For TaC (rock salt), the aim is a Fermi velocity of 9.96 ×10⁵ m/s, within 0.01 ×10⁵ m/s, by adjusting the pressure. Each run is calculated with LDA in GPAW 26.7.0. Runs could be performed at 0, 4, 8, 12 and 16 GPa and at no other settings.

The initial run at 0 GPa yields 9.67 ×10⁵ m/s. The value from the first run, made at an extreme setting, lies below the target. With the search thus confined to one side, 8 GPa follows and gives 9.82 ×10⁵ m/s. Drawn through the last two runs, a straight line meets the target at about 15.5 GPa. The next run is at 16 GPa, the nearest setting, and gives 9.96 ×10⁵ m/s. With this value inside the tolerance, no further runs are needed.